## Finding a set band gap among crystals that contain sulfur

Question: which of 11 crystals that contain sulfur has a band gap of 3.956 eV, within 0.100 eV? The band gap is calculated with G0W0@PBE in VASP, one candidate at a time. Before these calculations, all structures had been relaxed with PBEsol.

For every candidate, the mean atomic mass is already known. It is listed below.

```
candidate         structure  mean atomic mass (u)
Ti3SnS8                 P-4                 43.23
SrHfS3     cubic perovskite                 72.46
ZnCd2HgS4              P3m1                 77.38
SrHfS3                 P4mm                 72.46
FeTeS                Pmn2_1                 71.83
AlGaIn2S6                P1                 51.87
NaInS2                 R-3m                 50.48
NaGaS2               I4/mcm                 39.21
RbYS2                  R-3m                 59.62
KYSO                   Pmm2                 44.02
Pb2SeS                 R-3m                131.36
```

For crystals that contain sulfur, earlier results indicate that the band gap is mostly smaller where the mean atomic mass is higher. The search uses this to decide which candidate to try. First candidate: FeTeS, with 0.711 eV. Too low. Next is a crystal with a lower mean atomic mass, NaGaS2 at 39.21 u. Result: 4.000 eV. This crystal meets the target. Done.